We have 13 crystals of three elements. We want one whose minimum direct gap is 4.2 eV, give or take 0.1 eV. Candidates are calculated one by one with HSE06@PBE in GPAW. The calculations used structures already relaxed with a different method, PBEsol.

The known values of mean atomic mass for the candidates are as follows.

<table>
<tr><th>candidate</th><th>mean atomic mass (u)</th></tr>
<tr><td>Si3SnO8 (P-4)</td><td>27.6</td></tr>
<tr><td>Ag6HgCl8 (Fm-3m)</td><td>75.4</td></tr>
<tr><td>AlInO3 (R3m)</td><td>38.0</td></tr>
<tr><td>YHO2 (Pnma)</td><td>30.5</td></tr>
<tr><td>Cs3TlCl6 (Fm-3m)</td><td>81.6</td></tr>
<tr><td>LiTaO3 (R-3c)</td><td>47.2</td></tr>
<tr><td>AlGa5P6 (P31m)</td><td>46.8</td></tr>
<tr><td>CaZnO2 (I4_1/amd)</td><td>34.4</td></tr>
<tr><td>Al3InP4 (Pm)</td><td>40.0</td></tr>
<tr><td>Cd2HgF6 (Immm)</td><td>59.9</td></tr>
<tr><td>Ga3InN4 (Pmn2_1)</td><td>47.5</td></tr>
<tr><td>LaTaO4 (P-4m2)</td><td>64.0</td></tr>
<tr><td>Cd3TeSe2 (P3m1)</td><td>103.8</td></tr>
</table>

For crystals of three elements, earlier results link mean atomic mass and minimum direct gap. Where the mean atomic mass is higher, the minimum direct gap is mostly smaller. That steers the search.

We begin with Ga3InN4. It gives 2.2 eV.

A lower mean atomic mass should bring the value up. So we try YHO2, at 30.5 u. The result is 6.6 eV.

A straight line through the last two results puts the target at a mean atomic mass of about 39.8 u. Of the candidates left, Al3InP4 comes nearest, at 40.0 u, and it gave 2.5 eV.

Drawing a straight line through the last two results suggests a mean atomic mass of about 36.1 u. Next is CaZnO2, which comes nearest with 34.4 u. It returns 4.7 eV.

The last two results, joined by a straight line, point to a mean atomic mass of roughly 35.7 u. Next: AlInO3 (38.0 u), result 4.1 eV.

That matches 4.2 eV. The search ends after five runs.